A band gap of 2.471 eV, with a tolerance of 0.200 eV, is to be found among 14 crystals of 5 elements. Each candidate is calculated separately with PBE0@PBE in GPAW. All structures were relaxed with r2SCAN before these calculations were carried out. Values of mean atomic mass are known in advance for all candidates and are shown below.

```
candidate               mean atomic mass (u)
Al3Ga2InAs5P (Cm)                         62
Mg2ZnCdSeS3 (Cm)                          50
MgCdGeSnO6 (R3)                           42
BaSrZrHfO6 (P4mm)                         59
Al2Ga2SbAs2P (C2)                         62
BaSrHfSnO6 (R-3m)                         62
K2SnI4BrCl (I4mm)                         91
SrCaTaGaO6 (I-4)                          47
AlIn3SbAsP2 (Cm)                          79
CsSnIBrCl (P4/mmm)                        99
HfSiGe2Sn4O16 (Fmmm)                      45
Sr4TaNbAl2O12 (I4/mmm)                    44
Al3Ga2InAs2P4 (Cm)                        51
BaSrZrSnO6 (P4/nmm)                       53
```

Earlier results for crystals of 5 elements indicate that those with a higher mean atomic mass mostly have a smaller band gap, and the choice was guided by this. The first candidate is Sr4TaNbAl2O12, for which a band gap of 3.397 eV is obtained. Too high a value is obtained, so the search moves to a higher mean atomic mass. BaSrZrSnO6, at 53 u, gives 6.870 eV. The rule of thumb fails for BaSrZrSnO6, whose result is further from the target. This shows that mean atomic mass is not the whole story, and the search continues. To bring the result down, K2SnI4BrCl was tried, having a higher mean atomic mass of 91 u. It gives 2.003 eV. This is too low, so a crystal with a lower mean atomic mass is taken next: AlIn3SbAsP2, with a mean atomic mass of 79 u. It gives 1.461 eV. For AlIn3SbAsP2, the result went the wrong way despite its mean atomic mass. Other factors besides mean atomic mass clearly play a part, so further candidates are calculated. As the result is below the target, Al3Ga2InAs5P was chosen next for its lower mean atomic mass (62 u). This gives 2.430 eV. This is therefore the crystal that was being looked for, with the target of 2.471 eV met within tolerance.